The question is which of 11 crystals that contain nitrogen has a bulk modulus of 264 GPa, within 8 GPa. The bulk modulus is calculated for one candidate at a time with MACE-MPA-0 in MACE.

From earlier calculations, the formation energies of the candidates are as follows.

| candidate | structure | formation energy (eV/atom) |
|---|---|---|
| Hf2TiWN4 | P2/m | -1.357 |
| Al6AsP2N3 | P3m1 | -0.749 |
| ZrHfN2O | Cm | -2.191 |
| Mn2FeC6N6 | P-31m | 0.102 |
| Hf2Nb3VN6 | P3m1 | -1.247 |
| In4SbP2N | R3m | 0.044 |
| ZrV3N4 | Cmmm | -1.142 |
| InBAsN | R3m | -0.046 |
| YAl3P3N | Cm | -0.873 |
| Sr3PN | Pm-3m | -0.795 |
| Zr2HfTaN4 | P-6m2 | -1.577 |

Earlier results for crystals that contain nitrogen show that those with a higher formation energy mostly have a lower bulk modulus, and this guides the choice.

1. A first calculation, for ZrV3N4, yields a bulk modulus of 241 GPa.
2. Too low. Next comes Hf2TiWN4, whose formation energy is lower, at -1.357 eV/atom, and its result is 272 GPa.

This crystal is the one the search was looking for, found after two runs.